Which of the crystals of space group P-42m has the desired mean nearest-neighbour distance

The target is a mean nearest-neighbour distance of 1.88 Å, with a tolerance of 0.02 Å, and the candidates are 9 crystals of space group P-42m. Their mean nearest-neighbour distance is calculated one by one with PET-OMat-S in UPET.

The following table gives the mean atomic mass of each candidate, which is known beforehand.

| candidate | mean atomic mass (u) |
|---|---|
| Al4As2PN | 37.8 |
| B4SbAs2P | 43.2 |
| Ti4H5 | 21.8 |
| Ga4SbAs2P | 72.7 |
| Zn3Sn3As4 | 85.2 |
| Al4SbAs2P | 51.3 |
| ScGaIn2N4 | 50.0 |
| In4SbAs2P | 95.2 |
| Mn3PtF8 | 42.7 |

For crystals of space group P-42m, it is known from earlier results that the mean atomic mass and the mean nearest-neighbour distance mostly rise together: those with a higher mean atomic mass tend to have a larger mean nearest-neighbour distance. This served as a guide in choosing.

The first candidate is Mn3PtF8, and its mean nearest-neighbour distance comes out as 2.20 Å. The value exceeds the target, and the search therefore moves to a lower mean atomic mass. For Ti4H5, with a mean atomic mass of 21.8 u, the result is 1.89 Å. This crystal is therefore the one that was sought, found after two runs.